### Pressure as a means of setting the lattice parameter b of FeSe (Cmme)

This study identifies, by calculation, the pressure required for the lattice parameter b of FeSe (Cmme) to equal 5.0924 Å within 0.0030 Å. All runs use LDA as implemented in CP2K 2026.2. No settings other than 0, 1, 2 and 4 GPa were included in the calculations.

A first run is performed at 2 GPa and gives 5.0558 Å.
The present value is too low. Because pressure usually shortens the lattice parameters, the appropriate next setting is 0 GPa, and this yields 5.0910 Å.
The search is complete: 0 GPa gives 5.0910 Å, meeting the target after two runs.